Among 16 crystals that contain indium, I searched for one with a volume per atom of 21.264 Å³, to within 0.900 Å³, calculating candidates one by one with rev-vdW-DF2 in VASP.

Each candidate is listed with its mean atomic mass, known beforehand.

| candidate | structure | mean atomic mass (u) |
|---|---|---|
| InB2PN2 | P3m1 | 32.57 |
| In2CuAg | P4mm | 100.26 |
| GaInAgPt | F-43m | 121.87 |
| InFePBr | P4mm | 70.39 |
| Ga3InS4 | Cm | 56.53 |
| In4Se3S | P1 | 91.03 |
| Zr2InN | P6_3/mmc | 77.82 |
| InB3P2N2 | P-6m2 | 29.65 |
| InB3N4 | Pm | 25.41 |
| In2TeSe | P6_3mc | 109.05 |
| In3SbTe6 | Pm | 123.18 |
| Sc3InN | Pm-3m | 52.74 |
| In2TeSe | Cm | 109.05 |
| InP2N3 | P6/mmm | 36.46 |
| InN | rock salt | 64.41 |
| ScInGe2Sb2Te8 | R3m | 112.10 |

Among crystals that contain indium, a higher mean atomic mass has mostly gone with a larger volume per atom in earlier results, so I let that guide which candidate to try.

Starting with InP2N3, I obtain a volume per atom of 13.142 Å³. The value falls short, so the next candidate is InFePBr, with the higher mean atomic mass of 70.39 u. I get 21.837 Å³. The result for InFePBr is 21.837 Å³, which meets the target. In total I made two runs.